SnO2 (rutile): finding the share of Sn replaced by Si that gives a chosen transverse speed of sound

The task is to find the share of Sn replaced by Si that gives SnO2 (rutile) a transverse speed of sound of 6.8 km/s, to within 0.2 km/s. The transverse speed of sound is calculated with PET-OMAD-S in UPET 0.3.1. Calculations can be run only at the settings 25, 50, 75 and 100 %.

The search starts at 25 %, where the value is 3.8 km/s. The opening run sat at one end of the range of settings. Its value is too low. This leaves only the settings on one side. The search continues with 75 %, which yields 5.4 km/s. The value moved toward the target without reaching it. We therefore go on to 100 %, which yields 6.9 km/s. This value is close enough to the target of 6.8 km/s. No further run is needed.